Mn2Fe3 (Fmmm): setting the mean nearest-neighbour distance by changing the strain along [010] under uniaxial stress

This search looks for the strain along [010] under uniaxial stress at which the mean nearest-neighbour distance of Mn2Fe3 (Fmmm) comes to 2.376 Å, within 0.001 Å. Each run uses PBEsol in the unnamed plane-wave code. Only the values -2.4, -1.2, 0, +1.2 and +2.4 % can be sampled in the calculations.

A first run at 0 % yields 2.385 Å. The value is too high at this point. We moved to −1.2 %, since stretching a crystal usually moves its atoms apart. The new value is 2.380 Å. A linear estimate from the last two runs puts the target near −2.2 %. The closest setting is −2.4 %. It gives 2.376 Å. This value is close enough to the target. The search is complete after three runs.

The table below lists all runs in the order in which they were made.

| strain (%) | mean nearest-neighbour distance (Å) |
|---|---|
| 0 | 2.385 |
| −1.2 | 2.380 |
| −2.4 | 2.376 |